We sought the biaxial strain in the (001) plane at which the mean nearest-neighbour distance of HfO2 (P4_2/nmc) reaches 2.028 Å within 0.002 Å, using PW91 calculations in Quantum ESPRESSO 7.5. Calculations are available only at the following settings: -3, -2, -1 and 0 %.

We began at -2 %, which yields 2.039 Å. It is known that stretching a crystal usually moves its atoms apart. As the value so far was too high, the search moved to -3 %, where the result was 2.028 Å. This agrees with the target of 2.028 Å within the tolerance, and the search ends after two runs.